Question: which share of Te replaced by Se brings the mean nearest-neighbour distance of Zn4Cd2Te3S3 (Cm) to 2.4570 Å, within 0.0030 Å? Method: PBE in the unnamed plane-wave code. The settings that can be computed are 0, 33.3, 66.7 and 100 %.

At 100 %, the first result is 2.4314 Å. An extreme setting was tried first. The value it gave was too low. Only one direction is left open. With 66.7 %, the value is 2.4573 Å. This is within the tolerance of the target. The search ends. The setting for exactly 2.4570 Å is about 67.1 %, by interpolation between runs.